The question is which pressure brings the lattice parameter c of AgCNO (P2_1/m) to 5.67 Å, within 0.01 Å. Calculations with rev-vdW-DF2 in VASP answer it. The available settings are 0, 1.5, 3 and 4.5 GPa. No others can be run.

First setting: 0 GPa. Result: 5.75 Å. So far the result is too high. Since pressure usually shortens the lattice parameters, the next setting is 3 GPa. It gave 5.64 Å.

A straight line through the last two results points to roughly 2.2 GPa. The next run uses 1.5 GPa, the nearest setting. It yields 5.67 Å. This meets the target of 5.67 Å within the tolerance. The search stops after three runs.